Selecting among crystals of space group Cmcm by minimum direct gap

Among 11 crystals of space group Cmcm, the one with a minimum direct gap of 3.041 eV, within 0.200 eV, was sought by calculating one candidate after another with PBEsol in GPAW. Each structure entered these calculations after a prior relaxation with r2SCAN. Known values of the mean atomic mass for all candidates are collected in the following table.

| candidate | mean atomic mass (u) |
|---|---|
| MgGeO3 | 29.0 |
| CaHf2O5 | 59.6 |
| InI | 120.9 |
| BaZr2PbO6 | 62.3 |
| Ga2O3 | 37.5 |
| Al2SiO5 | 20.3 |
| CaSO4 | 22.7 |
| Cu2O | 47.7 |
| InBr | 97.4 |
| CaTi2O5 | 27.0 |
| InCl | 75.1 |

The choice of candidates was guided by a trend seen earlier for crystals of space group Cmcm: where the mean atomic mass is higher, the minimum direct gap is mostly smaller.

1. CaSO4 is taken first, and its minimum direct gap comes to 6.583 eV.
2. To bring the value down, the search moves to a higher mean atomic mass and takes InCl (75.1 u), which gives 1.265 eV.
3. A straight line through the last two results puts the target at a mean atomic mass of about 57.6 u. Of the candidates left, CaHf2O5 comes nearest, at 59.6 u, and it gives 4.721 eV.
4. The two most recent results, joined by a straight line, point to a mean atomic mass near 67.1 u, and BaZr2PbO6, with 62.3 u the closest of those left, gives 3.143 eV.

This is the crystal the search was looking for, so no further candidates were examined.